### Matching a prescribed band gap within a set of crystals of space group Cm

The question here is which of 12 crystals of space group Cm has a band gap of 0.94 eV, within 0.10 eV. The band gap is calculated for one candidate at a time with HSE06 in VASP 6.6.1. Structural relaxation had already been done with PBE, and the calculations use those structures.

Each candidate's mean atomic mass is known in advance, as the following table shows.

| candidate | mean atomic mass (u) |
|---|---|
| Ga4AsP3 | 55.84 |
| Al4In2As5P | 61.93 |
| YScGa4N6 | 41.40 |
| Cs2SnI3BrCl2 | 101.78 |
| GeSnTe2 | 111.63 |
| AlGaInP3 | 50.74 |
| Al2B4P5N | 22.17 |
| Ga7InAs7P | 72.39 |
| GeSnSb2Te3Se2 | 108.40 |
| Tl3Se2SN | 116.74 |
| Ba2SrTi4PbO12 | 47.65 |
| Al2AsP | 39.96 |

For crystals of space group Cm, earlier results indicate that a higher mean atomic mass usually comes with a smaller band gap. The search uses this as a guide.

A first calculation for GeSnTe2 yields 0.58 eV.

With the value too low, GeSnSb2Te3Se2 follows, having a lower mean atomic mass of 108.40 u. It gives 0.00 eV.

Contrary to expectation, the value for GeSnSb2Te3Se2 moves away from the target. Clearly mean atomic mass is not the only factor, and the search continues. Since the value is too low, a crystal with a lower mean atomic mass is chosen next. This is Ga7InAs7P, with 72.39 u, and it gives 0.91 eV.

Here the tolerance is met, and this crystal is the one that was looked for.